Among crystals that contain tantalum: finding a crystal with a given effective electron mass

Among 9 crystals that contain tantalum, we looked for one with an effective electron mass of 0.623 mₑ, within 0.030 mₑ. The effective electron mass was calculated with PBEsol in Quantum ESPRESSO, candidate by candidate.

The band gap of every candidate was already known from earlier calculations. Here they are.

```
candidate,band gap (eV)
Ta2CuAgO6 (R32),0.79
LiTaGeO5 (C2/c),3.85
LiTaSiO5 (C2/c),3.83
KLiTaNbSe6 (R3),0.42
KNaTaNbO6 (F-43m),1.86
TaPb2BiO6 (Amm2),1.45
YTaO4 (C2/m),3.86
TaCu3S4 (P-43m),1.88
TaInO4 (P2/c),3.63
```

The choice followed earlier results for crystals that contain tantalum. In these, the effective electron mass was mostly larger where the band gap was larger.

First came LiTaGeO5. Its effective electron mass was 1.048 mₑ.

This was too high. We picked TaCu3S4, with a smaller band gap of 1.88 eV. The result was 1.252 mₑ.

Against the rule of thumb, TaCu3S4 took us further from the target. Clearly band gap was not the only factor. The search continued. With the value too high, the next choice is KLiTaNbSe6, which has a smaller band gap of 0.42 eV and gives 0.446 mₑ.

A straight line through the last two results put the target at a band gap of about 0.74 eV. Of the crystals left, Ta2CuAgO6 came nearest, with 0.79 eV. It gave 0.632 mₑ.

This was the crystal we were looking for. The search stopped.